Which of 14 crystals of space group R3m has a formation energy of -1.3773 eV/atom, within 0.1000 eV/atom? The formation energy is calculated with PBEsol in Quantum ESPRESSO 7.5, one candidate at a time.

From earlier calculations, each candidate has a known mean nearest-neighbour distance:

| candidate | mean nearest-neighbour distance (Å) |
|---|---|
| Zn3Be2Se2S3 | 2.259 |
| MgCd3SeS3 | 2.496 |
| NiAgPBr | 2.360 |
| Ti3VC2N2 | 2.092 |
| MnHgSeS | 2.567 |
| Cd5Te2SeS2 | 2.625 |
| HfTiC | 2.157 |
| AlCdSbS | 2.454 |
| ScAlMgO4 | 1.930 |
| Zn3Cd2TeS4 | 2.401 |
| MgScGaO4 | 1.969 |
| HfSiCN | 2.075 |
| ZnCd3SeS3 | 2.423 |
| Cd2PCl | 2.521 |

The choice is guided by earlier results for crystals of space group R3m: where the mean nearest-neighbour distance is larger, the formation energy is mostly higher too.

1. With MgCd3SeS3 as the starting point, the result is -0.7940 eV/atom.
2. Since the result exceeds the target, NiAgPBr follows, with a smaller mean nearest-neighbour distance of 2.360 Å, and yields -0.1002 eV/atom.
3. Against expectation, NiAgPBr lands further from the target. Clearly mean nearest-neighbour distance alone does not decide, and the search continues. With the value too high, MgScGaO4 is tried next for its smaller mean nearest-neighbour distance of 1.969 Å. Result: -2.7606 eV/atom.
4. Drawing a straight line through the last two points suggests a mean nearest-neighbour distance of roughly 2.172 Å, so HfTiC (2.157 Å) is next. It gives -0.6994 eV/atom.
5. From the last two results, a straight line points to a mean nearest-neighbour distance near 2.095 Å. Running Ti3VC2N2, at 2.092 Å, gives -1.3097 eV/atom.

With a result matching -1.3773 eV/atom, this crystal is the one looked for. It took five runs.